Target: a minimum optical phonon frequency of 88.68 cm⁻¹ for Si3Ge (P3m1), with a tolerance of 0.60 cm⁻¹. The setting to vary is the strain along [0001] under uniaxial stress, and the calculations use PBE in VASP. Only the settings -1.6, -0.8, 0, +0.8 and +1.6 % are available, so the search is limited to these values.

The first run, at +0.8 %, gives 91.23 cm⁻¹. Since the value is too high and one run cannot tell the direction, we also run at +1.6 %. The result is 93.54 cm⁻¹. The linear estimate from the last two runs puts the target near -0.08 %. We run at 0 %, the closest setting available, and get 88.56 cm⁻¹. This meets the target of 88.68 cm⁻¹ within the tolerance. The search is complete.